We want to find, among 12 crystals that contain nitrogen, one with a density of 6.3 g/cm³, give or take 0.4 g/cm³. I calculate the density with r2SCAN+D3(BJ)-ATM in the unnamed plane-wave code for one candidate after the other.

Below, each candidate is listed with its mean atomic mass, which was known beforehand.

\begin{tabular}{lrr}
\hline
candidate & structure & mean atomic mass (u) \\
\hline
ScAlIn2N4 & Pmm2 & 44.70 \\
Hf3AlN & Cmcm & 115.29 \\
Cu3N & ReO3 type & 51.16 \\
LiSiNO & Pca2\_1 & 16.26 \\
Al3B5N8 & P3m1 & 15.44 \\
AlGa3P2N2 & P3m1 & 40.76 \\
Zr3Mo3C2N4 & P-3m1 & 53.46 \\
Zr2N2O & I4/mmm & 45.29 \\
TiSi2GeN4O2 & P1 & 26.47 \\
Ge3N4 & I-43d & 39.13 \\
Sc2AlInN4 & Cm & 35.97 \\
Hf3TiN4 & Cmmm & 79.92 \\
\hline
\end{tabular}

The choice was guided by earlier results for crystals that contain nitrogen, where those with a higher mean atomic mass mostly had a higher density.

First came Hf3TiN4. Its density came out at 12.0 g/cm³. Since the result is above the target, I moved to a lower mean atomic mass and took Sc2AlInN4 (35.97 u), which gave 5.5 g/cm³. From the two latest results, a straight line suggests a mean atomic mass of roughly 41.38 u. Among the remaining candidates, AlGa3P2N2 is closest with 40.76 u. Its result was 4.4 g/cm³. The result for AlGa3P2N2 did not follow the rule of thumb and moved away from the target. The mean atomic mass is clearly not the only thing that matters, so I kept going. Since the result is below the target, I moved to a higher mean atomic mass and took Zr3Mo3C2N4 (53.46 u), which gave 7.7 g/cm³. A straight line through the last two results puts the target at a mean atomic mass of about 48.07 u. Of the candidates left, Zr2N2O comes nearest, at 45.29 u, and it gave 4.2 g/cm³. A linear estimate from the last two results points to a mean atomic mass of about 50.19 u. I took Cu3N, the nearest of those left with 51.16 u, and got 6.3 g/cm³. Since that is close enough to 6.3 g/cm³, this crystal is the one the search was meant to find, and the search ends after six runs.